Searching crystals that contain nickel for a given heat capacity at 300 K

The task is to find, among 12 crystals that contain nickel, one with a heat capacity at 300 K of 24.49 J/(K·mol of atoms), within 0.09 J/(K·mol of atoms). Candidates are calculated one by one with PET-OMAD-S in UPET 0.3.1. Earlier calculations give the mean nearest-neighbour distance of each candidate:

```
candidate              mean nearest-neighbour distance (Å)
Hf3TiNi4Sn4 (P-43m)                                  2.588
ZrNi2Sn (Heusler)                                    2.696
NiIr3Si8 (Pm-3m)                                     2.373
TiNiSb (half-Heusler)                                2.542
NiMo3 (Cu3Au type)                                   2.707
Ni3Ge (Cu3Au type)                                   2.491
InNi3N (Pm-3m)                                       2.068
Ni3Pb (Cu3Au type)                                   2.654
Al4NiRh3 (Im-3m)                                     2.555
Ni3Sn (Cu3Au type)                                   2.600
Al4Ni3Pt (Im-3m)                                     2.534
TaInNi2 (Heusler)                                    2.641
```

For crystals that contain nickel, a larger mean nearest-neighbour distance mostly goes with a higher heat capacity at 300 K. We use this to pick the next candidate.

NiIr3Si8 is calculated first. It gives 22.01 J/(K·mol of atoms).

Since the result is too low, the next candidate has a larger mean nearest-neighbour distance. This is NiMo3, with 2.707 Å. Its result: 24.46 J/(K·mol of atoms).

That is close enough to 24.49 J/(K·mol of atoms). This crystal is the answer.